Here we search for the thickness of a film with (001) faces that gives La2SO6 (C2/c) an ionisation energy of 4.920 eV, with a tolerance of 0.002 eV, by running PBEsol calculations in Quantum ESPRESSO. Runs are available at 4, 7.9, 11.9 and 15.9 Å and at no other settings.

The first run, at 4 Å, gives 5.335 eV.

The value from the first run, made at the end of the range, is too high. The remaining settings all lie on one side, so 7.9 Å comes next. It yields 4.974 eV.

That was a step the right way but too small. Going on to 11.9 Å gives 4.921 eV.

This lies within the tolerance, so we are done.